Goal: find the biaxial strain in the (0001) plane at which the density of Ti2CN (R-3m) reaches 5.22 g/cm³, within 0.01 g/cm³. Calculations with PET-OMAD-S in UPET. Runs are possible only at 0, +1, +2 and +3 %.

First run at 0 % gives 5.29 g/cm³. Current result: too high. Because stretching a crystal usually lowers its density, +1 % is the setting to try next. The run gives 5.22 g/cm³. This is within tolerance of the target, so the search ends.